Finding the pressure that gives Zn4TeSe2S (Pmm2) the wanted mean nearest-neighbour distance

Here we search for the pressure that gives Zn4TeSe2S (Pmm2) a mean nearest-neighbour distance of 2.3511 Å, within 0.0020 Å. Each run is a calculation with LDA in GPAW. One practical point before we go on: calculations can be done only at 0, 1, 2 and 4 GPa.

The first run, at 0 GPa, gives 2.3722 Å. The value so far is too high. Since pressure usually brings the atoms closer together, the next run uses 2 GPa, and it gives 2.3518 Å. This falls within the tolerance, so the search is finished.